### Finding a crystal with the required density among crystals of space group Cm that contain nitrogen

The density is to be 6.40 g/cm³, within 0.10 g/cm³, for one of 10 crystals of space group Cm that contain nitrogen. Candidates are calculated singly with PBE, using Quantum ESPRESSO 7.5. Known values of mean atomic mass for the candidates:

<table>
<tr><th>candidate</th><th>mean atomic mass (u)</th></tr>
<tr><td>AlIn3N4</td><td>53.43</td></tr>
<tr><td>Al2GaBN4</td><td>23.82</td></tr>
<tr><td>LiAgN2O4</td><td>25.85</td></tr>
<tr><td>AlBN2</td><td>16.45</td></tr>
<tr><td>Al4GaInN6</td><td>31.38</td></tr>
<tr><td>GaInN2</td><td>53.14</td></tr>
<tr><td>Al2GaInN4</td><td>36.82</td></tr>
<tr><td>Na2LiC3N3O3</td><td>14.91</td></tr>
<tr><td>ZnIn4SnN6</td><td>60.62</td></tr>
<tr><td>Nb2V2CN3</td><td>42.72</td></tr>
</table>

We are guided by earlier results for crystals of space group Cm that contain nitrogen: where the mean atomic mass is higher, the density is mostly higher as well.

First, Al4GaInN6: 4.47 g/cm³.

Below target, so the next candidate has a higher mean atomic mass. This is GaInN2, at 53.14 u, giving 6.42 g/cm³.

That is close enough to the target, so this crystal is the answer.